## Search of crystals of space group P4/mmm that contain oxygen for a specified value of band gap

The aim is to identify which of 10 crystals of space group P4/mmm that contain oxygen has a band gap of 2.411 eV, within 0.100 eV. The band gap is calculated for one candidate at a time, using PBEsol in GPAW. Earlier calculations provide the formation energy for every candidate, as summarised in the following table.

```json
[
  {"candidate": "FeSnPb2O6", "formation energy (eV/atom)": -1.275},
  {"candidate": "LaScAl2O6", "formation energy (eV/atom)": -3.130},
  {"candidate": "ZrSnPb2O6", "formation energy (eV/atom)": -1.975},
  {"candidate": "La2Ti2SO5", "formation energy (eV/atom)": -2.968},
  {"candidate": "Mg3ZnO4", "formation energy (eV/atom)": -2.420},
  {"candidate": "BaSrRu2O6", "formation energy (eV/atom)": -1.840},
  {"candidate": "SrSn2PbO6", "formation energy (eV/atom)": -1.860},
  {"candidate": "Hf2SnPb3O9", "formation energy (eV/atom)": -2.165},
  {"candidate": "La2NiBiO6", "formation energy (eV/atom)": -1.957},
  {"candidate": "Sr3ZnFe2O6", "formation energy (eV/atom)": -1.970}
]
```

Earlier results for crystals of space group P4/mmm that contain oxygen show that those with a higher formation energy mostly have a smaller band gap. This relation is used to guide the choice of candidates.

The first calculation is carried out for SrSn2PbO6 and yields a band gap of 1.404 eV. This is too low, so a crystal with a lower formation energy is chosen next: Mg3ZnO4, with a formation energy of -2.420 eV/atom. It gives 2.567 eV. Fitting a straight line to the last two points gives a formation energy of roughly -2.345 eV/atom for the target. Among the candidates left, Hf2SnPb3O9, with -2.165 eV/atom, is closest. Its result is 2.413 eV. This is the crystal that was sought, and the search concludes here.